Among 12 crystals that contain aluminium, we look for a maximum zone-centre phonon frequency without LO shift of 522.46 cm⁻¹, within 20.00 cm⁻¹. The maximum zone-centre phonon frequency without LO shift of each candidate is calculated in turn, with PET-OMat-S in UPET.

The following table gives the volume per atom for each candidate, as obtained in earlier calculations.

```
candidate          volume per atom (Å³)
AlCuSiSe4 (I-4)                  23.265
La2Al2InSb (Imm2)                27.185
Al2GaP2N (Imm2)                  17.141
BaHfAl2O6 (R3)                   11.533
Al4SeC2S (I-4)                   16.118
Al6Se7 (P2_1/m)                  21.704
NbAl2Co (I-4m2)                  14.643
AlGa4InP6 (Cm)                   21.749
LaAl2PbO6 (R32)                  11.153
Sc2AlGaN4 (C2/m)                 10.319
YScAlN3 (Cmmm)                   11.976
Al3Cu2Ir (P4/mmm)                13.424
```

We can use what is known about crystals that contain aluminium. In earlier results, those with a larger volume per atom mostly had a lower maximum zone-centre phonon frequency without LO shift, and we choose the next candidate accordingly.

We begin with AlGa4InP6, which gives 409.11 cm⁻¹. The result is below the target, so the next candidate should have a smaller volume per atom. We take Al2GaP2N, whose volume per atom is 17.141 Å³, and get 513.11 cm⁻¹. This crystal is the one we were looking for, since its result lies within the tolerance of the target.